This section asks which pressure gives RuSi (CsCl type) a volume per atom of 12.068 Å³, within 0.030 Å³. Each run is a PET-MAD-S 1.6 calculation in UPET 0.3.1. Runs are only possible at the following settings: 0, 3, 6 and 12 GPa.

The first run, at 0 GPa, gives 12.374 Å³. It is well established that pressure lowers the volume per atom. With the current value too high, the sensible next choice is 6 GPa, and it yields 12.069 Å³. This is close enough to the target of 12.068 Å³, within the tolerance, and the search ends after two runs.